Which of 11 crystals of space group P2/m has a band gap of 0.8 eV, within 0.2 eV? Band gap is calculated one candidate at a time with PBE in GPAW. The input structures are r2SCAN relaxed structures. Known mean atomic mass of the candidates:

```
candidate	mean atomic mass (u)
AlCdS2Cl	47.79
BaCaMg4P4	39.85
ScCdS2Cl	51.39
VWCN	65.20
CaBrCl	51.81
Sn3Pb5Se8	126.49
GaCdS2Cl	56.34
ZrHf3O8	62.89
TaNb3Se8	90.95
GeSnSb4Te8	121.37
HfTa2C3	96.07
```

Among crystals of space group P2/m, a higher mean atomic mass has mostly gone with a smaller band gap in earlier results. The choice follows this. ScCdS2Cl first: 1.1 eV. The result is too high, so GaCdS2Cl follows, its mean atomic mass higher at 56.34 u. Result 0.7 eV. This crystal lies within tolerance of the target, and the search is complete.